**Search among crystals with the zinc-blende structure for a crystal with the wanted density**

Which of these 12 crystals with the zinc-blende structure comes to a density of 6.79 g/cm³ within 0.20 g/cm³? Candidates are taken one at a time, with r2SCAN calculations in VASP.

The mean atomic mass is available for all the candidates, as follows.

```
candidate,mean atomic mass (u)
TaGe,127
SnC,65
RbF,52
TiAs,61
NbS,62
PdSi,67
GdO,87
TiSi,38
CoN,36
GeTe,100
ZrN,53
NbSi,60
```

The choice is steered by earlier results for crystals with the zinc-blende structure, in which mean atomic mass and density mostly rise together, a higher mean atomic mass going with a higher density. First up is ZrN, which gives 5.72 g/cm³. Below target, hence a candidate with a higher mean atomic mass: SnC, with 65 u, giving 6.74 g/cm³. This is the crystal we were looking for, so the search stops here.